The question is which of 15 crystals that contain silver has a volume per atom of 24.121 Å³, within 0.600 Å³. The volume per atom is calculated for one candidate at a time, with r2SCAN in VASP. The mean atomic mass of all candidates is already available. It is listed below.

| candidate | mean atomic mass (u) |
|---|---|
| Al5AgWMo (P4/mmm) | 65.32 |
| TaAgO3 (R-3c) | 67.36 |
| NaAgBrCl (R3m) | 61.55 |
| In2AgAsSe2 (I-4m2) | 95.06 |
| MgAgF3 (cubic perovskite) | 37.83 |
| ZnAg2SiH8 (P3m1) | 26.44 |
| Cu2AgRh (Heusler) | 84.47 |
| InAgSe2 (I4/mcm) | 95.16 |
| Mg6AgSb (Amm2) | 46.93 |
| AlAg (Cmmm) | 67.43 |
| Ag4Hg4Pd (I4/mmm) | 148.92 |
| Zn2GaAgSe4 (I-42m) | 78.03 |
| KAgI2 (P-3m1) | 100.19 |
| Ag2HgSnSe2S2 (Amm2) | 94.64 |
| AgSiPb (P6_3/mmc) | 114.38 |

We use a rule from earlier results for crystals that contain silver. In these crystals, the volume per atom mostly rises with the mean atomic mass. So a higher mean atomic mass points to a larger volume per atom.

The search begins with AlAg, which gives 16.741 Å³. The value is too low. We therefore choose a crystal with a higher mean atomic mass. That crystal is KAgI2, with 100.19 u. It gives 35.512 Å³. Drawing a straight line through the two latest results gives a mean atomic mass of about 80.31 u. The nearest candidate left is Zn2GaAgSe4, with a mean atomic mass of 78.03 u. Its result is 23.760 Å³. This value is close enough to 24.121 Å³. The search is complete after three runs.